Search over biaxial strain in the (0001) plane for a set mean nearest-neighbour distance of WSiC2 (P3m1)

The question is which biaxial strain in the (0001) plane brings the mean nearest-neighbour distance of WSiC2 (P3m1) to 1.9110 Å, within 0.0010 Å. Calculations with PBEsol in GPAW answer it. The available settings are -3.6, -2.4, -1.2 and 0 %. No others can be run.

The search starts at 0 %. The result is 1.9313 Å. The value so far is too high. It is known that stretching a crystal usually moves its atoms apart. This points to −1.2 %. The run there gave 1.9211 Å. The linear estimate from the last two runs is about −2.4 %. The closest setting on offer is −2.4 %. The result is 1.9113 Å. This matches the target within the tolerance. The search ends here.